We search among 10 films that contain antimony for one with a surface energy of 0.761 J/m². A difference of 0.020 J/m² is allowed. Each candidate is calculated in turn with PET-MAD-S 1.6+D3(BJ) in UPET.

For each candidate, earlier calculations provide the mean nearest-neighbour distance. The following table collects them.

```
candidate          crystal structure    film  mean nearest-neighbour distance (Å)
GaSb(110)                zinc blende  13.2 Å                                2.633
AlGaSbP(11-20)                   R3m   4.1 Å                                2.384
Li3Zn2SbO6(010)                 C2/m   4.5 Å                                1.944
AlBSbAs(11-20)                   R3m   5.8 Å                                2.180
Al3GaSb4(11-20)                  R3m   4.4 Å                                2.613
AlIn2Sb2As(11-20)               P3m1   6.7 Å                                2.638
AlGa2InSb4(11-20)               P3m1   8.8 Å                                2.655
InBSbP(11-20)                   P3m1   7.9 Å                                2.151
Ga5SbAs4(11-20)                  R3m   8.3 Å                                2.452
Na6BiSb(11-20)                 P-6m2  13.4 Å                                3.056
```

Among films that contain antimony, a larger mean nearest-neighbour distance mostly goes with a lower surface energy. Earlier results show this. It guides our choice.

Our first choice is AlIn2Sb2As(11-20). The calculated surface energy is 0.676 J/m².

This is too low. So we pick a crystal with a smaller mean nearest-neighbour distance: Ga5SbAs4(11-20), with 2.452 Å. It gives 0.758 J/m².

With this crystal the search is complete.